### Among crystals that contain lead, a crystal with the wanted minimum direct gap

Which of 13 crystals that contain lead has a minimum direct gap of 4.044 eV, within 0.080 eV? To answer this, we run B3LYP calculations in VASP, one candidate at a time. Before these calculations, we relax the crystal structures with PBE. For every candidate, the mean atomic mass is already known. The table shows these values.

| candidate | mean atomic mass (u) |
|---|---|
| ZnPbS2 (P3m1) | 84.17 |
| TiSnPb2O6 (P4mm) | 67.70 |
| BaSn2PbO6 (Pmm2) | 67.79 |
| ZrTi2Pb3O9 (P4mm) | 63.50 |
| ZrSnPb2O6 (P4/mmm) | 72.03 |
| HfTiPb2O6 (Pmm2) | 73.68 |
| SrZrHfPbO6 (Pm) | 66.05 |
| HfTiPb2O6 (P4mm) | 73.68 |
| SrZrTiPbO6 (Pm) | 52.99 |
| BaZr2PbO6 (P4/mmm) | 62.30 |
| PbTiO3 (cubic perovskite) | 60.61 |
| ZrTiPb2O6 (P4mm) | 64.95 |
| KPbCO3F (P-6m2) | 46.47 |

For crystals that contain lead, earlier results link a higher mean atomic mass to a smaller minimum direct gap in most cases, and this guides the choice.

Our first calculation treats ZrTiPb2O6 and gives a minimum direct gap of 4.598 eV. Because the result is too high, we move to a higher mean atomic mass and choose ZrSnPb2O6 (72.03 u). Its result is 4.076 eV. This matches 4.044 eV within the tolerance, so the search ends here after two runs.